For NaInO2 (R-3m), the biaxial strain in the (0001) plane is varied until the calculated volume per atom equals 12.05 Å³ within 0.03 Å³. All runs use LDA in SIESTA. Only the following settings can be evaluated: 0, +1.2, +2.4 and +3.6 %.

The starting point is +3.6 %. The result there is 12.61 Å³.

With the result too high, the next setting is chosen on the side indicated by physics: stretching a crystal usually gives it more volume. The run at +2.4 % returns 12.42 Å³.

From a straight line through the previous two points, the target should be reached at roughly +0.1 %. The next run, at 0 %, gives 12.03 Å³.

The result is close enough to the target, and the search stops after three runs.

All runs discussed in the preceding text are summarized in the table below, in order of execution.

```
strain (%)  volume per atom (Å³)
3.6                        12.61
2.4                        12.42
0                          12.03
```